Which of the crystals of space group Cm that contain nitrogen has the wanted band gap

Goal: which of 10 crystals of space group Cm that contain nitrogen has a band gap of 2.1 eV, within 0.1 eV? Band gap calculated one candidate at a time, with PBEsol in Quantum ESPRESSO. Note on geometry. Relaxed earlier with PBE, a different method. Mean atomic mass is already known for every candidate. Listed below.

\begin{tabular}{lr}
\hline
candidate & mean atomic mass (u) \\
\hline
Al3InN4 & 31.5 \\
AlGa5PN5 & 39.7 \\
Y2ScInN4 & 49.2 \\
AlBN2 & 16.5 \\
GaAlN2 & 31.2 \\
Ta3WC2N2 & 97.3 \\
SiGeN2O & 28.9 \\
Ta5WC2N4 & 97.4 \\
YAl3N4 & 28.2 \\
ScAlInN3 & 38.1 \\
\hline
\end{tabular}

Among crystals of space group Cm that contain nitrogen, earlier results link a higher mean atomic mass to a smaller band gap in most cases. The choice follows this.

Started with Ta3WC2N2. Got 0.0 eV. Under target, so lower mean atomic mass next. Candidate Y2ScInN4, mean atomic mass 49.2 u. Result: 0.9 eV. Too low a result points to a lower mean atomic mass, and AlBN2, at 16.5 u, is calculated next, yielding 2.1 eV. So this crystal meets the target of 2.1 eV. Search finished after three runs.